At what biaxial strain in the (001) plane does the mean nearest-neighbour distance of Zr3N2O3 (Cmc2_1) reach 2.0857 Å, within 0.0020 Å? Calculations with PBE in VASP are used to answer this. Calculations are available only at -2.25, -1.5, -0.75 and 0 %.

At −2.25 %, the first run yields 2.0560 Å.

The value so far is too low. Since stretching a crystal usually moves its atoms apart, the next setting is −1.5 %, which gives 2.0662 Å.

Drawing a straight line through the last two results gives about −0.07 % for the target. We use 0 %, the nearest available setting, and obtain 2.0867 Å.

With this result inside the tolerance, the search is complete after three runs.